The volume per atom of SiO2 (P6_222) should come to 14.238 Å³, within 0.020 Å³. The biaxial strain in the (11-20) plane that achieves this is sought with PBE in VASP. At -0.8, 0, +0.8 and +1.6 % a run is possible, and at no other setting.

Starting at 0 % yields 14.026 Å³. The value so far is too low. Since stretching a crystal usually gives it more volume, the next setting is +1.6 %. It gives 14.244 Å³. Close enough to 14.238 Å³. The search stops after two runs. Between the runs, exactly 14.238 Å³ would fall near +1.556 %.